The task is to find the biaxial strain in the (0001) plane at which V3Mn3Sn2 (P-6m2) has a net spin moment per atom of 0.488 μB, within 0.008 μB, using PBEsol calculations in VASP 6.6.1. Here the choice is restricted: a run can be set up at -0.8, 0, +0.8 and +1.6 %, but nowhere else.

The first run, at 0 %, gives 0.450 μB. Too low, then. To learn which way the value moves, a second calculation at -0.8 % follows, and it yields 0.487 μB. This lands close enough to the target of 0.488 μB, and the search stops there.